Calculations with VASP at the r2SCAN level were used to find the strain along [001] under uniaxial stress for which the mean nearest-neighbour distance of Ba2TiSnO6 (P4/mmm) lies within 0.0008 Å of 2.1642 Å. I could run the calculations only at the following settings: -2.4, -1.2, 0, +1.2 and +2.4 %.

The starting point was 0 %, where the value came out as 2.1761 Å. The last result was too high, and because stretching a crystal usually moves its atoms apart, the following run used −1.2 %. It returned 2.1707 Å. A straight line through the last two runs reaches the target at about −2.6 %. The nearest available setting is −2.4 %, and it gave 2.1639 Å. The result meets the target of 2.1642 Å within the tolerance, which ended the search after three runs.